It is asked at which thickness of a film with (001) faces the band gap of TiO2 (I4_1/amd) reaches 1.346 eV, within 0.020 eV. The question is answered by calculations with LDA in Quantum ESPRESSO 7.5. The geometries had been obtained in advance by relaxation with PBEsol. The settings open to calculation are restricted to 4.8, 7.2, 9.6 and 12 Å.

A first calculation is made at 7.2 Å, giving 1.530 eV.

This exceeds the target, but one run alone does not reveal how the value responds to the setting. A second run at 9.6 Å gives 1.422 eV.

The change was in the right sense but insufficient. A run further on, at 12 Å, follows and yields 1.357 eV.

With this result the target of 1.346 eV is reached within the tolerance, and the search is ended.